## Which biaxial strain in the (11-20) plane gives YSc3In4N8 (P3m1) the mean nearest-neighbour distance we want?

The task is to find the biaxial strain in the (11-20) plane at which YSc3In4N8 (P3m1) has a mean nearest-neighbour distance of 2.1335 Å, within 0.0008 Å. I use r2SCAN in VASP for the calculations. For this exercise, runs are possible at -3, -2, -1 and 0 % only.

Starting at 0 %, I obtain 2.1400 Å. With the value too high, I look at what we know: stretching a crystal usually moves its atoms apart. This points me to -1 %, and that run gives 2.1333 Å. This meets the target of 2.1335 Å within the tolerance, and the search stops. If I interpolate between the runs, I expect exactly 2.1335 Å at about -0.97 %.